Let me now determine at which pressure the volume per atom of MoSnTe2S2 (P-6m2) equals 20.70 Å³ to within 0.09 Å³. I calculate it with LDA, running CP2K. Keep in mind that the only settings I am able to compute are 0, 1.5, 3, 4.5 and 6 GPa.

My first calculation is at 0 GPa. It gives 22.53 Å³.
Since the value is too high and pressure lowers the volume per atom, I shift to 3 GPa. The result there is 21.44 Å³.
The linear estimate from the last two runs is about 5.0 GPa. The nearest setting I can use is 4.5 GPa, and there I obtain 21.03 Å³.
A linear estimate based on the last two runs points to about 5.7 GPa. At 6 GPa, the nearest available setting, the result is 20.67 Å³.
That is within the tolerance, so I stop here.

Here I summarise all of the runs above, keeping the order in which I made them.

| pressure (GPa) | volume per atom (Å³) |
|---|---|
| 0 | 22.53 |
| 3 | 21.44 |
| 4.5 | 21.03 |
| 6 | 20.67 |